**How the strain along [100] under uniaxial stress sets the volume per atom of Al3Ga2InN6 (Cm)**

To find the strain along [100] under uniaxial stress for which the volume per atom of Al3Ga2InN6 (Cm) equals 11.923 Å³ within 0.010 Å³, we run a series of MACE-MPA-0 calculations in MACE. We can run calculations at -1.5, 0, +1.5 and +3 %, and at no other settings.

Our first run is at 0 % and gives 11.750 Å³. It is well established that stretching a crystal usually gives it more volume. With the current value too low, the sensible next choice is +1.5 %, and it yields 11.838 Å³.

A straight line through the last two runs reaches the target at about +2.9 %. The nearest available setting is +3 %, which gives 11.927 Å³. This meets the tolerance, and the search ends here, having taken three runs in total.